**Dependence of the band gap of BaClF (P4/nmm) on biaxial strain in the (001) plane**

Target: band gap of BaClF (P4/nmm) equal to 5.38 eV (tolerance 0.01 eV). Varied: biaxial strain in the (001) plane. Method: WC, FLEUR. Crystal structures were relaxed with PBE before these calculations. The permitted settings are 0, +0.8, +1.6 and +2.4 %. No other values can be requested.

A first calculation at 0 % gives 5.30 eV. Result of the first run, at an extreme setting: too low. Settings on one side are therefore excluded, and +0.8 % is run next. It gives 5.34 eV. Fitting a straight line to the last two results puts the target near +1.60 %. The run at +1.6 %, the closest available setting, gives 5.38 eV. That lies within the tolerance, so no further runs are made.